Searching crystals of space group C2/m for a given volume per atom

The search covers 12 crystals of space group C2/m. For each candidate, MACE 0.3.16 calculates the volume per atom with MACE-MPA-0+D3(BJ). The target is 12.0 Å³, with a tolerance of 0.9 Å³.

For all candidates, the mean atomic mass is known in advance. It is listed in the following table.

| candidate | mean atomic mass (u) |
|---|---|
| Bi4PClO4 | 97 |
| BiSbTe2Se | 133 |
| Y2Si2O7 | 31 |
| YBr3 | 82 |
| Y2InN3 | 56 |
| BiSbTe3 | 143 |
| Sc4AlGaN6 | 30 |
| MgTiO3 | 24 |
| Y2Sc3N5 | 38 |
| WMoSe4 | 99 |
| ScIn2Cu3O6 | 47 |
| Ga2Se2S3 | 56 |

For crystals of space group C2/m, earlier results show a trend. Where the mean atomic mass is higher, the volume per atom is mostly larger. The choice of candidates follows this trend.

The search starts with BiSbTe3. The result is 32.8 Å³. The value is too high. Y2InN3 is calculated next, because its mean atomic mass of 56 u is lower. The result is 13.8 Å³. A straight line through the last two results puts the target at a mean atomic mass of about 48 u. Among the remaining candidates, ScIn2Cu3O6 comes nearest, at 47 u. It gives 13.7 Å³. The value exceeds the target. A crystal with a lower mean atomic mass is chosen next: Y2Sc3N5, at 38 u. It gives 12.6 Å³. The sought crystal has been found. No further candidates are checked.